**Locating the biaxial strain in the (001) plane at which Ti2Nb2MoN5 (Cm) attains a given density of states near the Fermi level**

This section reports on a search for the biaxial strain in the (001) plane at which Ti2Nb2MoN5 (Cm) attains a density of states near the Fermi level of 0.444 states/eV per atom, with a tolerance of 0.004 states/eV per atom. All runs use PBEsol in VASP. The runs are restricted to 0, +1.2, +2.4 and +3.6 %, and no other settings are available.

The initial run was made at 0 % and produced 0.420 states/eV per atom.

The starting setting was the most extreme one available. Its value fell short of the target. Settings on the far side do not exist, so the search moved the other way. With +1.2 %, the value is 0.446 states/eV per atom.

This lies within the tolerance of the target, and the search is concluded after two runs.